Using VASP 6.6.1 with PBE, we determined which pressure brings the lattice parameter c of Cr2AsP (P-6m2) to 5.5287 Å, allowing a deviation of 0.0030 Å. Runs are available at 0, 1.5, 3, 4.5 and 6 GPa and at no other settings.

The first run, at 6 GPa, gives 5.5006 Å.
The value obtained so far is too low. Since pressure usually shortens the lattice parameters, the next run was made at 4.5 GPa, which gives 5.5133 Å.
From the last two runs, a linear estimate puts the target at approximately 2.7 GPa. At 3 GPa, the closest available setting, the value is 5.5293 Å.
With the target of 5.5287 Å now matched within the tolerance, the search ends after three runs.

All runs described above are summarised below, in the order in which they were performed.

```
pressure (GPa)   c (Å)
6               5.5006
4.5             5.5133
3               5.5293
```